## Finding the biaxial strain in the (11-20) plane that gives Mg3HgSe2S2 (P3m1) the minimum direct gap we want

I searched for the biaxial strain in the (11-20) plane at which the minimum direct gap of Mg3HgSe2S2 (P3m1) is 1.140 eV, give or take 0.005 eV, using LDA in SIESTA 5.4.2. Only -3, -2, -1 and 0 % are available as settings for these runs.

The first run, at 0 %, gave 1.233 eV. After the first result came back too high at an end of the range, the search could only go one way. -1 % was next in line and returned 1.207 eV.

Drawing a straight line through the last two results puts the target near -3.6 %, so I went to the closest setting, -3 %, and got 1.140 eV. Since that falls inside the tolerance, no further runs were needed. In total it took three runs.

All of the runs above are collected here in the order I ran them.

| strain (%) | minimum direct gap (eV) |
|---|---|
| 0 | 1.233 |
| -1 | 1.207 |
| -3 | 1.140 |